The question here is which biaxial strain in the (100) plane brings the volume per atom of Ta5NbC3 (Cm) to 13.515 Å³, within 0.030 Å³. We answer it with PET-MAD-S 1.6 calculations in UPET 0.3.1. Runs are possible at -3, -2, -1 and 0 %, and at no other settings.

We start at 0 % and get 13.870 Å³.

Physics gives a clear hint here, since stretching a crystal usually gives it more volume. As the value so far is too high, the next step is -1 %, which yields 13.692 Å³.

On a straight line through the last two points, the target sits at about -2.0 %. The closest setting available is -2 %, with a result of 13.511 Å³.

With this result inside the tolerance, the search is complete after three runs.

The table below lists every run described above, in the order in which they were made.

```
strain (%),volume per atom (Å³)
0,13.870
-1,13.692
-2,13.511
```